Finding a target mean nearest-neighbour distance among crystals of four elements

The aim was to find, among 12 crystals of four elements, one whose mean nearest-neighbour distance is 2.0648 Å to within 0.0500 Å. I used r2SCAN in VASP 6.6.1 and calculated one candidate at a time.

I already had the mean atomic mass for each candidate, as given below.

```
candidate            mean atomic mass (u)
Al4SbAs2P (R3m)                      51.3
CoNiRu2Si8 (Cm)                      45.4
Ba2YInSe5 (Cmc2_1)                   97.0
BaCd2AsP (P4mm)                      93.6
Ta3AgPtW3 (Pmmm)                    174.7
SnPb4Se2S3 (I4/mmm)                 120.2
YSc2AlN4 (P4/mmm)                    32.7
ZnCdSn2Sb4 (I-4)                    112.8
Li4GeCO6 (C2)                        17.4
TiSi2SnO8 (C2)                       29.2
ZrV5CN5 (P3m1)                       35.7
TaW2MoP4 (Amm2)                      96.1
```

I relied on a trend seen in earlier results for crystals of four elements: where the mean atomic mass is higher, the mean nearest-neighbour distance is mostly larger as well.

My first calculation was for TiSi2SnO8. The result is 1.6625 Å.

Too low, so I looked for a higher mean atomic mass and took Al4SbAs2P (51.3 u). The result is 2.4529 Å.

The linear estimate from the last two results is a mean atomic mass of about 40.4 u. Among the remaining crystals, ZrV5CN5 with 35.7 u is nearest, and its result is 2.0669 Å.

This is the crystal sought, with a value that matches 2.0648 Å within the tolerance.